The search concerned CoNiSi4 (P4/mmm): at which biaxial strain in the (001) plane would its in-plane stress be -5.0 GPa, within 0.5 GPa? It was carried out with PBEsol in SIESTA. Calculations could be performed at -2, -1, +1 and +2 %, and at these settings alone.

The value obtained in the first run, at +1 %, was 2.3 GPa.

Because more stretching needs more tensile stress, and the value up to this point was too high, -2 % was taken as the next setting. It yielded -5.0 GPa.

This result met the target of -5.0 GPa within the tolerance, which ended the search after two runs.